We are given 14 crystals that contain palladium and need one with an elastic constant C33 of 263 GPa, to within 5 GPa. Candidates are calculated one by one using MACE-MPA-0 in MACE 0.3.16.

Earlier calculations give the following values of formation energy for the candidates.

```
candidate            formation energy (eV/atom)
In2Ni3Pd (P-6m2)                        -0.1069
Pd8SiGe3 (P-6m2)                        -0.4471
Fe2CoPd (P3m1)                           0.0991
Zr3Al3Cu2Pd (P-62m)                     -0.5550
NiPdSn4 (P4/mmm)                        -0.2717
Ni5Pd (P-3m1)                            0.0732
Hg4Pd5 (I4/mmm)                         -0.1219
Ni2PdPt (P4/mmm)                        -0.0331
Fe5Co2Pd3 (P4/mmm)                      -0.0145
Fe9CoPd2 (P4/mmm)                        0.0413
PdRuGe (P4/nmm)                         -0.1723
PdPtSi (P3m1)                           -0.6288
Pd6SiGe2 (P-62m)                        -0.6136
Fe2Pd (I4/mmm)                           0.0111
```

Among crystals that contain palladium, earlier results show that the elastic constant C33 is mostly higher where the formation energy is higher. This rule guides the search.

We begin with Pd6SiGe2 and obtain 173 GPa.

As the value falls short of the target, the next candidate should have a higher formation energy. This is PdRuGe, at -0.1723 eV/atom, which gives 236 GPa.

By a straight line through the two latest results, the target lies near a formation energy of 0.0168 eV/atom. Trying Fe2Pd (0.0111 eV/atom) gives 183 GPa.

The value for Fe2Pd went the wrong way, which shows that formation energy alone does not decide the outcome. We go on. To bring the value up, the next candidate has a higher formation energy: Fe2CoPd (0.0991 eV/atom). It returns 266 GPa.

Here we have found the crystal in question, and no further run is needed.